The question was which of these 13 crystals that contain niobium has a band gap of 3.41 eV, give or take 0.20 eV. I ran the candidates one by one with HSE06 in VASP. Before these runs, the structures were relaxed with a different method, PBE.

The table lists the mean atomic mass of each candidate. These values were known beforehand.

```
candidate          structure  mean atomic mass (u)
CaNb2Pb3O9             P-3m1                    66
Li2TaNbO6               P4/m                    38
Li2TaNbO6               Amm2                    38
RbNbO3      cubic perovskite                    45
LiNbO3                  C2/m                    30
NbTe4                 P4/mcc                   121
Sr4ScNbSe8              C2/m                    80
NbAg3O4                 C2/c                    60
NbP4                  P4/mmm                    43
Li2TaNbO6                R-3                    38
TaNbN2                  Imm2                    75
Sr2NbAlO6             P4/mmm                    39
NbN                   I4_1md                    53
```

The choice follows a trend seen for crystals that contain niobium: where the mean atomic mass is higher, the band gap is mostly smaller.

1. RbNbO3 came first, with a result of 2.58 eV.
2. The result was below the target. So I went to a lower mean atomic mass and chose LiNbO3 (30 u). That gave 5.14 eV.
3. From the last two results, a linear estimate suggests a mean atomic mass of about 40 u. So I ran Sr2NbAlO6, whose mean atomic mass of 39 u is closest. That gave 1.78 eV.
4. That is too low, so I picked a crystal with a lower mean atomic mass: Li2TaNbO6 (P4/m), at 38 u. It gave 3.29 eV.

This one fits, so I stopped here.